We have 12 crystals of three elements, and we want the one whose effective electron mass comes to 0.25 mₑ, give or take 0.01 mₑ. Each candidate gets its own GLLB-SC calculation in GPAW 26.7.0. The geometry of each crystal comes from an earlier relaxation with r2SCAN.

We start from what earlier calculations tell us about the band gap of each candidate:

```
candidate  structure  band gap (eV)
BiSeI           Pnma          2.827
Sc2GaN3       I4/mmm          1.940
ZrSi3O8         C2/m          6.101
SrSbH            R3m          1.149
Ca2MgSe3       P-3m1          4.245
YAl3O6          C2/m          8.113
ZnSiN2          R-3m          3.954
InTlS2          R-3m          1.429
SnSiO4        P2_1/c          4.478
In2Sn2O7       Fd-3m          2.125
MgZnSe2         R-3m          1.202
AlBN2         Pca2_1          7.525
```

We can use a trend from earlier results: among crystals of three elements, the band gap and the effective electron mass mostly rise together. So when the effective electron mass should be larger, we pick a candidate whose band gap is larger. Starting with Ca2MgSe3, the effective electron mass is 0.43 mₑ. The result exceeds the target, so a smaller band gap is needed. BiSeI has 2.827 eV and gives 0.36 mₑ. The result exceeds the target. The next choice, Sc2GaN3, has a smaller band gap of 1.940 eV and gives 0.37 mₑ. With Sc2GaN3 we actually got further from the target, which the rule of thumb didn't predict. Clearly the band gap doesn't decide everything. Being too high, this value points to a crystal with a smaller band gap. MgZnSe2, with 1.202 eV, is calculated next and gives 0.25 mₑ. That settles it: this is the crystal we were looking for, found after four runs.